I wanted one of 8 films with (100) faces that contain chlorine with a band gap of 4.662 eV, within 0.100 eV. The candidates were calculated one by one with PBEsol in VASP.

Here is the mean nearest-neighbour distance for each candidate, taken from earlier calculations:

```
candidate           crystal structure                     film  mean nearest-neighbour distance (Å)
Al2Ga2P2NCl3(100)                   –   10 Å, N at the surface                               2.0636
Na5Br2Cl3(100)                   C2/m                    4.5 Å                               2.6997
K2MgCl4(100)                   I4/mmm                    9.8 Å                               2.6288
Cs2SnBrCl5(100)                  I4mm                    7.4 Å                               2.7043
BaLa2Cl8(100)                    C2/m                   12.6 Å                               2.8537
Cu2AgCl3(100)                   I-4m2                    5.7 Å                               2.2898
Al2Ga2AsP2Cl3(100)                  –  10 Å, As at the surface                               2.3588
Na2MgCl4(100)                    Pbam                   10.3 Å                               2.5427
```

Earlier results for films with (100) faces that contain chlorine show that a larger mean nearest-neighbour distance mostly goes with a larger band gap, so that's a useful guide for picking the next candidate.

I started with Na2MgCl4(100), which gives 3.929 eV. The value falls short, so the search moves to a larger mean nearest-neighbour distance. Na5Br2Cl3(100), with 2.6997 Å, comes out at 4.655 eV. So the answer is Na5Br2Cl3(100), with 4.655 eV (4.662 eV wanted), found after two runs.